### Looking for the strain along [0001] under uniaxial stress that gives TaNbCN (P3m1) the wanted transverse strain

Looking for the strain along [0001] under uniaxial stress that puts the transverse strain of TaNbCN (P3m1) at -0.317 % to within 0.060 %, using PET-MAD-S 1.6 calculations in UPET. The available settings are limited to -1.5, -0.75, +0.75 and +1.5 %, and the answer must be sought among these.

We started at -0.75 % and got 0.257 %.
The value so far is too high. Since a crystal that is stretched in one direction usually shrinks across it, the next run uses +1.5 %, which gives -0.605 %.
Drawing a straight line through the last two points puts the target near +0.75 %. So next is +0.75 %: -0.319 %.
This falls within the tolerance of the target, and the search ends after three runs.